# Finding the pressure at which InN (wurtzite) reaches a given lattice parameter a

We want to find the pressure that brings the lattice parameter a of InN (wurtzite) to 3.533 Å, with a tolerance of 0.002 Å, using PBE+D3(BJ) calculations in VASP 6.6.1. The setting cannot be varied freely here, because results can be obtained at 0, 1.5, 3 and 4.5 GPa and at no other values.

We begin at 0 GPa and obtain 3.557 Å. So far the value is too high. Since pressure usually shortens the lattice parameters, the next setting should lie on the side that corrects this, and we therefore try 3 GPa, which gives 3.532 Å. The result is within the tolerance of the target, so we stop here, having made two runs.